Matching a required maximum zone-centre phonon frequency without LO shift within crystals of space group Pmmm

The search covers 14 crystals of space group Pmmm, and ends when a candidate with a maximum zone-centre phonon frequency without LO shift of 173 cm⁻¹, within 30 cm⁻¹, is found. Each r2SCAN calculation is done in the unnamed plane-wave code.

The table below gives the known mean atomic mass of every candidate.

| candidate | mean atomic mass (u) |
|---|---|
| HfVSi2 | 71 |
| MnInNiRh | 83 |
| ZnAgPt2 | 141 |
| TiNbCu2 | 67 |
| ZrHfSn2O8 | 53 |
| HfSiGe2O8 | 40 |
| ZrHfTi2N4 | 53 |
| Hf3GeO8 | 61 |
| Zn2NiCu | 63 |
| AlCuPbAs2 | 90 |
| NiCuPdSn | 87 |
| MnAlNiRh | 61 |
| SiGe2PbO8 | 42 |
| MnGaNiRh | 72 |

In earlier results for crystals of space group Pmmm, those with a higher mean atomic mass have mostly had a lower maximum zone-centre phonon frequency without LO shift. This trend, which holds for crystals of space group Pmmm, is used to guide the choice.

Starting with ZrHfSn2O8, the result is 794 cm⁻¹.

Since this lies above the target, the next candidate is AlCuPbAs2, with a higher mean atomic mass of 90 u. It gives 259 cm⁻¹.

As the result is too high, the search moves to a higher mean atomic mass, choosing ZnAgPt2 (141 u). This gives 194 cm⁻¹.

This crystal is therefore the one that was looked for, and no further candidates need checking.